**Which of the crystals of four elements has the wanted minimum direct gap**

The candidates are 16 crystals of four elements. The goal is a minimum direct gap of 2.18 eV, within 0.10 eV. We calculate the minimum direct gap of one candidate after another, with PBEsol in SIESTA.

The table below gives the formation energy for each candidate. The values come from earlier calculations.

| candidate | structure | formation energy (eV/atom) |
|---|---|---|
| LuTa2AlSe8 | Cm | -0.77 |
| HfSi2SnO8 | I-4 | -2.77 |
| ZrPt2SnS8 | C2/m | -0.79 |
| Ba2TaBiO6 | I4/m | -2.74 |
| BaCaHf2O6 | P4/mmm | -3.52 |
| GePb2Te2S | P3m1 | -0.33 |
| LaNbSi2O8 | I-4m2 | -2.85 |
| MgZn2CdSe4 | Pm | -0.71 |
| NaLaHf2O6 | I-42m | -3.38 |
| KScSn2O6 | P4/mmm | -1.89 |
| KInH2O2 | C2 | -1.15 |
| MgZn2CdO4 | Amm2 | -1.67 |
| YScIn2N4 | I-4m2 | -1.10 |
| MgCd2SeS2 | P3m1 | -0.87 |
| Na6SbAsO8 | P23 | -1.59 |
| GeSn2Te2Se | P3m1 | -0.29 |

Earlier results for crystals of four elements help here. In these, the minimum direct gap is mostly smaller when the formation energy is higher.

1. Start with KInH2O2. The result is 0.23 eV.
2. This is too low, so we need a lower formation energy. LaNbSi2O8 has -2.85 eV/atom. Its result is 2.38 eV.
3. A linear estimate from the last two results gives a formation energy of about -2.69 eV/atom. The closest remaining candidate is Ba2TaBiO6 (-2.74 eV/atom). Its result is 2.70 eV.
4. Ba2TaBiO6 went the wrong way, against the rule of thumb. The formation energy alone does not decide the result. We continue. With the result above the target, we continue with KScSn2O6, whose formation energy is higher at -1.89 eV/atom. It gives 2.16 eV.

This crystal fits. The search stops here.